## Search over isotropic strain for a specified minimum direct gap of Ga2O3 (corundum)

Target for this series: a minimum direct gap of 3.56 eV for Ga2O3 (corundum), within 0.05 eV, by adjusting the isotropic strain. Calculations are done with LDA in the unnamed plane-wave code. It should be recorded that runs were possible at -3, -2.25, -1.5, -0.75 and 0 % and at no other settings.

At 0 %, the result was 3.31 eV. Since the first run already sat at the end of the range and fell short of the target, the only settings left to test are on the opposite side. Setting -0.75 % was taken next and gave 3.58 eV. This result falls within the accepted tolerance around the target of 3.56 eV. No further setting was tested.